Locating a prescribed mean nearest-neighbour distance within crystals of space group P4/mmm

Target: a mean nearest-neighbour distance of 2.450 Å, within 0.020 Å. Candidates: 12 crystals of space group P4/mmm. Method: PET-OMat-S in UPET, one candidate per run.

Known beforehand for all candidates is the mean atomic mass, given here:

```
candidate  mean atomic mass (u)
NaTaSO2                    53.6
SrCoSO2                    42.1
GaCu6Pt                    80.8
Sr2ZrMnO6                  41.7
ZrHfSe4                    97.6
Sr2TiMnO6                  37.4
KScFe2O4                   32.5
NiAu                      127.8
Ti6PdPt                    73.6
Fe5Co4Ni                   57.4
Al3GaNi4                   48.2
Sr2HfMnO6                  50.5
```

The search is guided by earlier results for crystals of space group P4/mmm, in which a higher mean atomic mass mostly came with a larger mean nearest-neighbour distance. The search starts with Sr2TiMnO6, which gives 2.102 Å. The value is too low. The candidate Ti6PdPt has a higher mean atomic mass, 73.6 u, and its result is 2.754 Å. By a linear estimate, the target corresponds to a mean atomic mass of about 56.7 u. Among the remaining crystals, Fe5Co4Ni at 57.4 u is closest. It gives 2.458 Å. The search ends with this crystal.